**Target shear modulus for W (bcc): a scan over pressure**

The target is a shear modulus of 164 GPa for W (bcc), with a tolerance of 1 GPa. The setting varied is the pressure. Each run uses PBEsol in VASP 6.6.1. The set of possible settings was limited to 0, 2, 4 and 8 GPa.

The first run, at 0 GPa, gives 157 GPa. Since the first setting lies at one end of the range, a result that is too low leaves only one side open. The search moves to 4 GPa. This run gives 163 GPa. This value meets the target of 164 GPa within the tolerance. The search is complete.